The task is to find the strain along [0001] under uniaxial stress that gives YSc2N3 (P-3m1) a transverse strain of −0.389 %, to within 0.040 %. The transverse strain is calculated with PBEsol in the unnamed plane-wave code. Runs are possible at -2, -1, +1 and +2 % and at no other setting.

We begin at +1 %. The result is −0.191 %. At this stage the value is too high. Because a crystal that is stretched in one direction usually shrinks across it, the search moves to +2 %. The result is −0.367 %. This value is close enough to the target of −0.389 %. No further run is needed.